A crystal with the wanted elastic constant C11 among crystals that contain lanthanum

Goal: find a crystal among 11 crystals that contain lanthanum with an elastic constant C11 of 311 GPa ± 10 GPa. Each candidate gets its own r2SCAN run in VASP.

Earlier calculations give the formation energy of every candidate, listed below.

| candidate | formation energy (eV/atom) |
|---|---|
| LaGe3 (Cu3Au type) | −0.387 |
| LaB6 (Pm-3m) | −0.631 |
| La2PN (P4/mmm) | −1.414 |
| LaNbSi2O8 (I-4m2) | −3.069 |
| LaCd (CsCl type) | −0.380 |
| ThLaRu6B4 (P6/mmm) | −0.502 |
| KLaHf2O6 (P4/mmm) | −3.649 |
| LaIn3 (Cu3Au type) | −0.598 |
| La3Al (Cu3Au type) | −0.223 |
| ThLaAg4 (P6/mmm) | −0.216 |
| La3Mg (Cu3Au type) | −0.045 |

Among crystals that contain lanthanum, a higher formation energy has mostly gone with a lower elastic constant C11 in earlier results, so the search uses that as a guide.

ThLaAg4 goes first and comes out at 124 GPa. That's too low, so next is a crystal with a lower formation energy: LaNbSi2O8, at −3.069 eV/atom. It gives 341 GPa. The result is above the target, so the next candidate should have a higher formation energy. La2PN has −1.414 eV/atom and comes out at 162 GPa. Nothing found after three runs. The goal was 311 GPa, and the results point to a formation energy somewhere between −3.069 eV/atom and −1.414 eV/atom. No candidate left to try sits in that range. The nearest value came from LaNbSi2O8, with 341 GPa.